# Locating a crystal with a set longitudinal speed of sound among crystals that contain nitrogen

Calculations with PET-OMat-S+D3(BJ) in UPET are made for one candidate at a time to find which of 14 crystals that contain nitrogen has a longitudinal speed of sound of 8.064 km/s to within 0.200 km/s.

Starting point: volume per atom per candidate, from earlier calculations.

```
candidate          volume per atom (Å³)
YScIn2N4 (R3m)                     12.7
Hf3Si3N8 (R3)                      11.6
La3LuN4 (Pm-3m)                    17.1
Y2ScAlN4 (P2/m)                    12.1
AlN (zinc blende)                  10.4
Sc2AlInN4 (R-3m)                   10.8
MgInSiN3 (Cc)                      12.1
Si3Ge3N8 (R-3m)                     9.1
YScInN3 (Cmmm)                     12.9
ScAlIn2N4 (P2/m)                   11.3
Y2In3N5 (R-3m)                     13.4
Sc2AlN3 (I4/mmm)                   10.4
YScInN3 (P3m1)                     12.7
Si5GeN8 (I-4)                       9.9
```

For crystals that contain nitrogen, earlier results link a larger volume per atom to a mostly lower longitudinal speed of sound. The next candidate is chosen on that basis. Starting with YScInN3 (P3m1), the calculated longitudinal speed of sound is 7.024 km/s. Too low. Moving to a smaller volume per atom, Hf3Si3N8 (11.6 Å³) is calculated and yields 5.890 km/s. Hf3Si3N8 deviates from the expected trend: its value moved away from the target. Volume per atom alone does not determine the outcome. Continuing. Since the result is below target, Si3Ge3N8 is chosen for its smaller volume per atom of 9.1 Å³. It gives 10.018 km/s. Since the result is above target, ScAlIn2N4 is chosen for its larger volume per atom of 11.3 Å³. It gives 7.259 km/s. Linear estimate from the last two points: volume per atom about 10.7 Å³. The closest remaining candidate is Sc2AlInN4, at 10.8 Å³, which yields 8.119 km/s. The search ends here with this crystal. Total: five runs.